Problem: find the biaxial strain in the (001) plane for which the mean nearest-neighbour distance of Sb2S3 (Pnma) is 2.5725 Å, within 0.0005 Å. Method: calculations with rVV10, carried out in VASP 6.6.1. Calculations can only be carried out at the following settings: 0, +1.5, +3 and +4.5 %.

The search begins with a run at +4.5 %, which gives 2.5783 Å.

The value so far is too high. Since stretching a crystal usually moves its atoms apart, the next setting to try is +1.5 %, which gives 2.5724 Å. This is within the tolerance of the target, so the search ends here.